For WMo3Se2S6 (Imm2), we search for the pressure that gives a volume per atom of 18.31 Å³, within 0.04 Å³. Each run uses PET-MAD-S 1.6+D3(BJ) in UPET 0.3.1. The workflow accepts only 0, 0.5, 1 and 2 GPa as settings, so the answer has to come from this list.

We begin with 0 GPa, which gives 18.54 Å³.

With the value too high, we turn to 1 GPa, because pressure lowers the volume per atom. This run gives 18.15 Å³.

A straight line through the last two points meets the target at roughly 0.59 GPa. At 0.5 GPa, the nearest setting, we get 18.33 Å³.

With this result inside the tolerance, the search is complete.